# The biaxial strain in the (0001) plane at which ZnTe (P6_422) reaches a target volume per atom

The task: find the biaxial strain in the (0001) plane at which ZnTe (P6_422) has a volume per atom of 25.589 Å³, to within 0.030 Å³. We compute with PBEsol in VASP 6.6.1. Runs are possible at 0, +0.75, +1.5 and +2.25 %, and at no other setting.

At 0 %, the first calculation yields 25.150 Å³. We know that stretching a crystal usually gives it more volume. With the current value too low, this points to +1.5 %, which yields 25.576 Å³. The result meets the target 25.589 Å³ within the tolerance, and we stop here after two runs.